Here 14 crystals of three elements are screened for an effective hole mass of 1.708 mₑ, within 0.080 mₑ. The effective hole mass of each candidate is computed separately with PBEsol in VASP. Earlier calculations give the band gap of every candidate. These values are collected in the table below.

```
candidate          band gap (eV)
MnZnO3 (R-3)               1.468
Mg3Zn2Se5 (C2/m)           0.376
Tl2IBr (P4/mmm)            1.481
SiTe2O6 (P2_1/c)           3.512
Hf2SiN4 (Cc)               2.215
CsLaO2 (P6_3/mmc)          2.829
MgZn5Se6 (Pmm2)            1.389
YAl5N6 (P2/m)              1.828
AlB2N3 (Cmc2_1)            4.761
ZrGe3O8 (Immm)             1.579
SnTeO4 (Cmmm)              0.581
RbCaI3 (Pnma)              3.364
Al3InSb4 (P-4m2)           0.910
Al4Sb3As (P-43m)           0.732
```

Among crystals of three elements, a larger band gap mostly goes with a larger effective hole mass, as earlier results show. The search uses this to choose the next candidate.

The search starts with MgZn5Se6, which gives 0.257 mₑ. Since the result is too low, SiTe2O6 is chosen next for its larger band gap of 3.512 eV. It yields 1.681 mₑ. The result meets the target of 1.708 mₑ within the tolerance. This crystal is the one sought, and the search ends after two runs.